Density of BaPI (Cc) as a function of biaxial strain in the (100) plane

The task: find the biaxial strain in the (100) plane at which the density of BaPI (Cc) comes to 4.78 g/cm³, within 0.01 g/cm³. The runs use PBEsol in VASP. Only a limited set of settings is available. It consists of -2.4, -1.2, 0, +1.2 and +2.4 %.

The search begins at 0 %, with a result of 4.69 g/cm³.

We know that stretching a crystal usually lowers its density. The current value is too low. This points to -1.2 % as the next setting. The result is 4.73 g/cm³.

Next comes a linear estimate. The last two runs point to about -2.7 %. At -2.4 %, the closest setting, the result is 4.78 g/cm³.

This is close enough to 4.78 g/cm³. The answer is -2.4 %, with 4.78 g/cm³, after three runs.